# Finding the thickness of a film with (110) faces that gives ScAl (CsCl type) a target work function

Calculations with r2SCAN in VASP are used to find out at which thickness of a film with (110) faces the work function of ScAl (CsCl type) equals 3.755 eV, to within 0.020 eV. Before these calculations, the structures had been relaxed with a different method, PBEsol. The set of settings for which runs can be carried out is fixed to 7.1, 11.8, 16.6 and 21.3 Å.

The starting point is 21.3 Å, and the result there is 3.715 eV. The first run used the setting at one end of the available range, and its result was too low. Only settings on one side of it remain, so the next run uses 11.8 Å, which gives 3.812 eV. The target lies between the results at 11.8 Å and 21.3 Å, so the next run is at 16.6 Å, between the two. It gives 3.767 eV. This result is within the tolerance, so the search ends here.